Calculations with MEAM in LAMMPS were run on 13 films with (110) faces that contain copper, one at a time, to find one whose surface energy reached 1.392 J/m² within 0.020 J/m².

The table below records the mean nearest-neighbour distance of the candidates, taken from earlier calculations.

```
candidate    crystal structure    film  mean nearest-neighbour distance (Å)
CuPt3(110)                Pmmm   4.5 Å                               2.6444
NiCu5(110)                C2/m   9.8 Å                               2.4964
NiCu(110)            CsCl type  10.0 Å                               2.4327
Cu(110)                    fcc   3.9 Å                               2.4424
NiCu2(110)            fluorite  11.4 Å                               2.3600
Ni2Cu3(110)             I4/mmm   5.3 Å                               2.4848
CoCu2(110)              I4/mmm   5.2 Å                               2.5042
Cu3Pt(110)                Pmmm   4.3 Å                               2.5077
Cu2Pt(110)                Immm  10.9 Å                               2.5653
CuPt(110)               P4/mmm   3.9 Å                               2.6025
CoCu3(110)              P4/mmm   7.0 Å                               2.4799
NiCu3(110)                Pmmm   6.2 Å                               2.4936
CuPd(110)            CsCl type  10.5 Å                               2.5071
```

Among films with (110) faces that contain copper, a larger mean nearest-neighbour distance had mostly gone with a higher surface energy in earlier results. The search was steered by this.

The first crystal calculated was NiCu(110), with a result of 1.234 J/m².

Too low, so a crystal with a larger mean nearest-neighbour distance was taken next: CoCu3(110) (mean nearest-neighbour distance 2.4799 Å). It gave 1.515 J/m².

Fitting a straight line to the last two results pointed to a mean nearest-neighbour distance of about 2.4592 Å. Next was Cu(110), with 2.4424 Å, the nearest available. Result: 1.405 J/m².

Its result lay within the tolerance, so this was the crystal looked for. The search ended after three runs.